At which share of In replaced by Sb would the bulk modulus of In (I4/mmm) come to 64.6 GPa, within 0.9 GPa? We answered this with r2SCAN runs in the unnamed plane-wave code. Only the settings 37.5, 50, 87.5 and 100 % were accessible to the calculations.

A first run at 87.5 % gave 58.4 GPa. The result fell short of the target. To find the direction, a second run followed at 100 %, which gave 64.9 GPa. This met the target of 64.6 GPa within the tolerance after two runs in total.